Finding the share of In replaced by Zn that gives In2SbAs (P-4m2) a chosen lattice parameter a

The task: find the share of In replaced by Zn at which the lattice parameter a of In2SbAs (P-4m2) comes to 4.449 Å, within 0.008 Å. The runs use r2SCAN in VASP. For this search, the available settings are 0, 6.25, 12.5 and 25 %. Values in between cannot be calculated.

We start at 25 %. The result is 4.312 Å.

At the end of the range, the first run gave a value that is too low. That leaves settings on one side only. Next is 6.25 %, which gives 4.450 Å.

This is within the tolerance. The search ends.